### Biaxial strain in the (001) plane as a control parameter for the in-plane stress of Sr2TiSnO6 (I4/m)

The in-plane stress of Sr2TiSnO6 (I4/m) was calculated with SIESTA 5.4.2 at the optB88-vdW level for several values of the biaxial strain in the (001) plane, until a value of −6.827 GPa was reached within 0.700 GPa. Runs can be performed only at the settings -2.4, -1.2, +1.2 and +2.4 %, and no intermediate values are accessible.

A value of 3.167 GPa resulted from the initial run at +1.2 %. The value obtained so far was too high. Since more stretching needs more tensile stress, the search moved to −2.4 %, which gave −6.992 GPa. With this value, the target is reproduced within the tolerance, and the search was terminated. Exactly −6.827 GPa would be reached at approximately −2.34 %, as estimated by interpolation between the runs.